Among 11 crystals of space group Pnma, one was sought with a maximum zone-centre phonon frequency without LO shift of 779 cm⁻¹, within 30 cm⁻¹. The MACE-MPA-0 calculations, run in MACE 0.3.16, took one candidate at a time. The bulk modulus of the candidates had been calculated before, and the values appear in the table below.

| candidate | bulk modulus (GPa) |
|---|---|
| MnCo2B | 179.2 |
| SrGaIn | 35.1 |
| GaSnBO4 | 70.5 |
| ZnSiO3 | 233.4 |
| ZnTeO4 | 48.1 |
| CuBiO2 | 78.5 |
| TlSbS3 | 18.3 |
| Co2NiB | 232.0 |
| Ba2CdO3 | 70.4 |
| CuBiTe2 | 37.6 |
| HfMoC | 185.7 |

Previous calculations on crystals of space group Pnma had shown a tendency for the maximum zone-centre phonon frequency without LO shift to be higher when the bulk modulus was higher. That tendency guided which candidate came next.

The calculation for Co2NiB, the first candidate, gave 621 cm⁻¹.

With the result too low, the next pick was ZnSiO3, whose bulk modulus was higher at 233.4 GPa. It gave 803 cm⁻¹.

This was the crystal in question, since its value lay within the tolerance of the target.